**Search among crystals that contain cobalt for a target Young's modulus**

This section records a search among 13 crystals that contain cobalt for one with a Young's modulus of 141.73 GPa, within 2.00 GPa. Each candidate was calculated in turn with EAM in LAMMPS.

Earlier calculations give the mean nearest-neighbour distance of all candidates, as listed below.

```
candidate	structure	mean nearest-neighbour distance (Å)
CoAgAu2	Pmm2	2.755
Co5Cu2Ag	Pm	2.537
CoNi2PdPt	Pc	2.552
Ta6Co7	R-3m	2.555
AlCoNiPt	Pmm2	2.620
Fe3Co2Ni	P4/mmm	2.456
Co6NiPt	Pmm2	2.492
Fe2CoPd	P2/m	2.589
Fe2Co3Ni2Pt	R3m	2.506
Fe2CoNi3Pd2	Pmm2	2.529
FeCo6Pt	P4/mmm	2.507
Co2CuAg	P3m1	2.534
Fe7Co4Ni3	Pm	2.510
```

For crystals that contain cobalt, earlier results indicate that a larger mean nearest-neighbour distance mostly goes with a smaller value of Young's modulus, and I chose the candidates with this in mind. I started with Fe7Co4Ni3, which gives 121.12 GPa. Too low, so I looked for a smaller mean nearest-neighbour distance and took Fe3Co2Ni (2.456 Å). The result is 158.24 GPa. The linear estimate from the last two results is a mean nearest-neighbour distance of about 2.480 Å. Among the remaining crystals, Co6NiPt with 2.492 Å is nearest, and its result is 170.71 GPa. Against the rule of thumb, Co6NiPt took the result further from the target. The mean nearest-neighbour distance alone does not decide the outcome, and the search goes on. Since the result is too high, the next candidate has a larger mean nearest-neighbour distance. I chose FeCo6Pt (2.507 Å), which gives 137.41 GPa. That is too low, so I turned next to a crystal with a smaller mean nearest-neighbour distance: Fe2Co3Ni2Pt, whose mean nearest-neighbour distance is 2.506 Å. It gives 141.00 GPa. The candidate Fe2Co3Ni2Pt gives 141.00 GPa and meets the target of 141.73 GPa, after five runs.